Here the question is which of 15 crystals that contain sulfur reaches a mean nearest-neighbour distance of 2.92 Å, within 0.03 Å. We answer it by calculating one candidate after another with MACE-MPA-0 in MACE. Each candidate's mean atomic mass is known in advance, as the following table shows.

```json
[
  {"candidate": "Ge4Se5S3", "structure": "C2", "mean atomic mass (u)": 65.1},
  {"candidate": "Y2CdS4", "structure": "spinel", "mean atomic mass (u)": 59.8},
  {"candidate": "Na2AlBS4", "structure": "I-4", "mean atomic mass (u)": 26.5},
  {"candidate": "Sn4PbTe4S", "structure": "I4/mmm", "mean atomic mass (u)": 122.5},
  {"candidate": "SnPb3S4", "structure": "P4/mmm", "mean atomic mass (u)": 108.6},
  {"candidate": "Sr2MgReS6", "structure": "Fm-3m", "mean atomic mass (u)": 57.8},
  {"candidate": "ScAgS2", "structure": "I-42d", "mean atomic mass (u)": 54.2},
  {"candidate": "NbSnPb2S6", "structure": "P4/mmm", "mean atomic mass (u)": 81.8},
  {"candidate": "LaS", "structure": "rock salt", "mean atomic mass (u)": 85.5},
  {"candidate": "TiPbS4", "structure": "Cmmm", "mean atomic mass (u)": 63.9},
  {"candidate": "Sc2SO2", "structure": "I4/mmm", "mean atomic mass (u)": 30.8},
  {"candidate": "TaTeS", "structure": "F-43m", "mean atomic mass (u)": 113.5},
  {"candidate": "WS2", "structure": "P2_1/c", "mean atomic mass (u)": 82.7},
  {"candidate": "Ag2GeS3", "structure": "Cmc2_1", "mean atomic mass (u)": 64.1},
  {"candidate": "BaMnS3", "structure": "P6_3/mmc", "mean atomic mass (u)": 57.7}
]
```

For crystals that contain sulfur, earlier results link a higher mean atomic mass to a larger mean nearest-neighbour distance in most cases, and the search relies on this link.

We begin with BaMnS3 and obtain 2.55 Å.

Since the value is too low, the search moves to LaS, whose mean atomic mass is higher at 85.5 u. Its result is 2.94 Å.

This matches the target of 2.92 Å, and the search stops after two runs.